The aim is to find the share of Sn replaced by Ge at which Sn4SeS7 (P3m1) has a formation energy of -0.46 eV/atom, to within 0.01 eV/atom. Each run uses PBE+D3(BJ) in GPAW 26.7.0. Results can be obtained at 0, 25, 50, 75 and 100 %, but not at intermediate settings.

Starting at 0 %, the calculation returns -0.53 eV/atom.

A value too low at the extreme setting leaves settings on one side only. Of these, 25 % comes next. Its result is -0.46 eV/atom. The search ends here, after two runs. The result is within the tolerance.